Searching among films that contain cadmium for a chosen ionisation energy

We now ask which of 13 films that contain cadmium has an ionisation energy of 5.237 eV, within 0.060 eV. The ionisation energy is calculated with PBEsol in GPAW 26.7.0, one candidate at a time. Earlier calculations provide the mean nearest-neighbour distance of every candidate, which we collect here.

```
candidate         crystal structure                    film  mean nearest-neighbour distance (Å)
ZnCdTe2(110)                  I-42d                   6.7 Å                               2.6244
ZnCdSe2(010)                 Pmc2_1                   7.2 Å                               2.4794
CdPbO2(010)                  P2_1/m                   6.0 Å                               2.0719
CdTe(110)               zinc blende                   4.6 Å                               2.7306
CdPbTe2(11-20)                 R-3m                   6.6 Å                               2.9045
Cd2HgSe2S(100)                 Imm2                   4.3 Å                               2.5136
ZnCdHgTe3(010)                 Imm2                   6.7 Å                               2.6898
ZnCd2Te3(100)                 I-4m2                   4.5 Å                               2.6521
CdSnO3(001)                    Pnma                  11.0 Å                               2.0894
CdS(11-20)                        –   8 Å, S at the surface                               2.4633
Cd3Se2S(010)                   Imm2                   6.4 Å                               2.5332
Cd2TeSe(100)                 P4/nmm                   4.2 Å                               2.6628
Cd4SbPCl2(11-20)                  –  9 Å, Sb at the surface                               2.5370
```

To choose among the candidates, we use a trend seen in earlier results for films that contain cadmium: those with a larger mean nearest-neighbour distance mostly show a lower ionisation energy.

Our starting candidate is ZnCdHgTe3(010). Its ionisation energy turns out to be 5.060 eV. This is too low, so we turn to a crystal with a smaller mean nearest-neighbour distance: ZnCdTe2(110), whose mean nearest-neighbour distance is 2.6244 Å. It gives 5.263 eV. With this, the target of 5.237 eV is met, and the search among the crystals ends.